Target: a band gap of 1.53 eV within 0.20 eV, among 9 crystals of space group P4/nmm. Each candidate was calculated individually with PBEsol using FLEUR. Prior to these calculations, the crystal structures were relaxed with PBE.

Each candidate is listed below with its mean atomic mass, which was available before the search.

| candidate | mean atomic mass (u) |
|---|---|
| BeInP | 52 |
| LaClO | 63 |
| TaNbN | 96 |
| ScClO | 32 |
| TaMnP | 89 |
| YClO | 47 |
| LaCuSeO | 74 |
| Cd2TeSe | 108 |
| LuClO | 75 |

Within crystals of space group P4/nmm, earlier results link a higher mean atomic mass to a smaller band gap in most cases. The candidates were chosen on this basis. The first candidate is TaMnP, with a band gap of 0.00 eV. The value lies below the target. LaCuSeO, whose mean atomic mass is lower at 74 u, was calculated next and gives 1.40 eV. With this result within the tolerance, the search is complete. It required two runs.